**A screen of crystals of space group P-3m1 for a chosen transverse speed of sound**

Among 12 crystals of space group P-3m1, we look for a transverse speed of sound of 4.09 km/s, allowing a tolerance of 0.10 km/s. The transverse speed of sound is computed with MACE-MPA-0 in MACE 0.3.16, one candidate at a time. For each candidate, the volume per atom from earlier calculations is given in the table below.

\begin{tabular}{lr}
\hline
candidate & volume per atom (Å³) \\
\hline
Ni2SnBi & 18.744 \\
ZrHf2C2N & 12.458 \\
LuGa2InO6 & 12.046 \\
TaVC & 12.495 \\
MgCdS2 & 19.501 \\
AlInCu2O4 & 12.272 \\
Sc2AlN3 & 10.506 \\
Nb6CN2 & 13.778 \\
GaAu2BiO4 & 15.509 \\
In3Te2S & 28.289 \\
Ir2RuSi6 & 15.572 \\
Hf2CN4 & 12.245 \\
\hline
\end{tabular}

Earlier results for crystals of space group P-3m1 show a tendency for the transverse speed of sound to be lower when the volume per atom is larger. This is used to guide the selection.

The search begins with Ir2RuSi6. Its transverse speed of sound is 1.32 km/s. Because this is too low, the search moves to Sc2AlN3, a crystal with a smaller volume per atom of 10.506 Å³. Its result is 5.84 km/s. The last two results define a straight line that reaches the target at a volume per atom of about 12.467 Å³. The nearest candidate still available is ZrHf2C2N, with 12.458 Å³, and its result is 4.14 km/s. This crystal is therefore the one that was sought, and the search ends after three runs.